My question here is simple: what strain along [100] under uniaxial stress brings the transverse strain of SiO2 (rutile) to -0.21 %, give or take 0.04 %? To find out, I ran PET-MAD-S 1.6 calculations in UPET 0.3.1. Only the following settings could be computed: -1.6, -0.8, +0.8 and +1.6 %.

I started at -1.6 % and got 0.41 %.
So far the value was too high. It is well established that a crystal that is stretched in one direction usually shrinks across it, so the next setting to try was -0.8 %, and it gave 0.21 %.
A straight line through the last two runs reaches the target at about +0.88 %. The nearest setting available is +0.8 %, and it gives -0.20 %.
Since this is within the tolerance, there was no need for another run.